Tuning ZnS (zinc blende) to a wanted lattice parameter a by varying the share of Zn replaced by Mg

At what share of Zn replaced by Mg does ZnS (zinc blende) reach a lattice parameter a of 5.6056 Å, to within 0.0100 Å? Calculations with optB88-vdW in SIESTA can settle this. Only the following settings are available for the runs: 0, 25, 50, 75 and 100 %.

A first calculation at 75 % comes out at 5.6612 Å.

Too high, but a single run doesn't show the trend. A second run at 50 % gives 5.6008 Å.

That meets the target within the tolerance, and the search ends here.

Interpolated between the runs, the setting for exactly 5.6056 Å is about 52.0 %.